Calculations with r2SCAN in VASP 6.6.1 are used to identify which of 11 crystals of space group P-62m has a density of 14.088 g/cm³, within 0.400 g/cm³. The candidates are treated one at a time. The mean atomic mass of each candidate is already known and is listed below.

```
candidate	mean atomic mass (u)
TaNb5N6	61
K3Nb3B2O12	30
Y3MnO6	42
V10Si3Ge3	51
ZrRuSi	73
Y3CCl5	51
K5NaTe3	67
Pd3Pt3Si2Ge	115
RbO	51
YAlPd	74
HfReSi	131
```

For crystals of space group P-62m, earlier results indicate that the density is mostly higher where the mean atomic mass is higher. The choice of the next candidate follows this.

Starting with K5NaTe3, the calculation gives a density of 2.525 g/cm³. This is too low, so a crystal with a higher mean atomic mass is taken next: Pd3Pt3Si2Ge, whose mean atomic mass is 115 u. It gives 12.853 g/cm³. A straight line through the last two results puts the target at a mean atomic mass of about 121 u. Of the remaining candidates, HfReSi comes nearest (131 u), and it gives 13.911 g/cm³. This crystal is therefore the one sought, and the search ends.